Target: a maximum zone-centre phonon frequency without LO shift of 446.99 cm⁻¹, within 30.00 cm⁻¹. The candidates are 12 crystals that contain silicon. We run SevenNet-l3i5 calculations in SevenNet 0.13.0, one crystal after another. Each candidate comes with a known mean atomic mass, shown here.

| candidate | structure | mean atomic mass (u) |
|---|---|---|
| Zr2Si2SO7 | Cm | 31.89 |
| PtIrSi | half-Heusler | 138.46 |
| TiVSi3Ge | C2 | 42.62 |
| CoPtSi | half-Heusler | 94.03 |
| AlFe2Co4Si | P4/nmm | 50.31 |
| SiGeSn2O8 | Cmm2 | 38.84 |
| PtSi | P2_13 | 111.58 |
| TiW3Si5 | Cm | 82.20 |
| ZrSiO4 | F-43m | 30.55 |
| MoSiGe | P4/mmm | 65.55 |
| ScGaSi2O7 | C2 | 25.71 |
| Sc2ZrSiO7 | Cm | 29.20 |

In earlier results for crystals that contain silicon, candidates whose mean atomic mass is higher mostly have a maximum zone-centre phonon frequency without LO shift that is lower. We rely on this when choosing.

We start with ScGaSi2O7. The result is 1091.33 cm⁻¹. This is too high. So we pick a crystal with a higher mean atomic mass: PtSi, at 111.58 u. It gives 283.19 cm⁻¹. Drawing a straight line through the last two results gives a mean atomic mass of about 94.18 u. We pick CoPtSi, whose mean atomic mass of 94.03 u is closest. It gives 310.87 cm⁻¹. Below target. The next choice is TiW3Si5, with a lower mean atomic mass of 82.20 u. Its result is 440.87 cm⁻¹. This crystal matches the target within the tolerance. The search is done.